# Hunting through crystals that contain tantalum for a target elastic constant C33

Among 15 crystals that contain tantalum, I looked for an elastic constant C33 of 260.34 GPa to within 10.00 GPa, calculating one candidate at a time with MACE-MPA-0 in MACE 0.3.16.

I started from earlier calculations, which provide the volume per atom of every candidate, as listed below.

| candidate | structure | volume per atom (Å³) |
|---|---|---|
| Ta2Nb2C3 | R3m | 12.430 |
| Hf3Ta3Al2C4 | P3m1 | 14.181 |
| CaTa3Pb2O9 | P4/mmm | 13.422 |
| Ti3Ta2CuPt4 | P4mm | 15.644 |
| Sr2TaInO6 | P4/mmm | 14.210 |
| Li2TaSbO6 | R-3 | 10.904 |
| TiTaCo2 | P4/mmm | 13.854 |
| TaNb3C4 | R-3m | 11.369 |
| TaAlCo6 | P-6m2 | 11.858 |
| TaAlC2 | P4/mmm | 10.747 |
| TaCr3Si4 | R3 | 13.493 |
| HfTa2CN2 | P-3m1 | 11.205 |
| Ta5W5N12 | P321 | 10.778 |
| HfTaAlC | P-6m2 | 15.438 |
| TaNbVC3 | P3m1 | 10.612 |

In earlier results for crystals that contain tantalum, a larger volume per atom is mostly paired with a lower elastic constant C33. I used that pattern to decide which candidate to try.

First up is Hf3Ta3Al2C4, with an elastic constant C33 of 288.59 GPa. That is too high, so next comes a crystal with a larger volume per atom: Sr2TaInO6, with 14.210 Å³. It gives 259.37 GPa. So this is the crystal the search was meant to find.